Which of 13 crystals that contain oxygen has a transverse speed of sound of 2.352 km/s, within 0.090 km/s? We calculate the transverse speed of sound for one candidate at a time with PET-OMat-S in UPET 0.3.1. Known values of the volume per atom from earlier calculations are given for all candidates in the table below.

```
candidate,structure,volume per atom (Å³)
Hf3WO8,Amm2,11.01
Mg2ZnCdO4,R-3m,10.76
Nb3MoO8,Cmmm,12.41
Li2TaPO6,R-3,9.12
TiO,Pm-3m,11.25
SrCo2O3,Cmmm,13.69
MgZnCd2O4,Amm2,14.51
Ca3TaO4,Pm-3m,12.96
MgZnO2,P4/nmm,9.94
Ta2NbAsO10,Cm,13.23
Ba2TaRuO6,Fm-3m,13.67
VZn2AsO7,C2/m,12.52
BaCaWMoO8,I-4,15.56
```

The search is guided by earlier results for crystals that contain oxygen: where the volume per atom is larger, the transverse speed of sound is mostly lower.

The first candidate is Nb3MoO8. Its transverse speed of sound comes out as 3.740 km/s. Since the value is above the target, the next choice is BaCaWMoO8, whose volume per atom is larger at 15.56 Å³. The result is 2.140 km/s. Drawing a straight line through the last two results gives a volume per atom of about 15.14 Å³ for the target. Next, then, is MgZnCd2O4 (14.51 Å³), with 2.407 km/s. This crystal meets the target of 2.352 km/s, and the search stops here.